This search asks at which pressure the minimum optical phonon frequency of ZnCdSeS (P3m1) reaches 29.52 cm⁻¹, within 0.80 cm⁻¹. PBEsol calculations in GPAW 26.7.0 answer it. A run is possible at 0, 2, 4 and 6 GPa, and at no setting in between or beyond.

The first run, at 0 GPa, gives 44.84 cm⁻¹. A value that is too high at the outermost setting leaves only one direction open. The search therefore tries 2 GPa next and obtains 40.42 cm⁻¹. Drawing a straight line through the last two results, we expect the target at about 6.9 GPa. The run at 6 GPa, the nearest option, yields 29.25 cm⁻¹. With this result inside the tolerance, the search is complete.

Here, in chronological order, are all the runs covered above.

```
pressure (GPa)	min. optical phonon at Γ (cm⁻¹)
0	44.84
2	40.42
6	29.25
```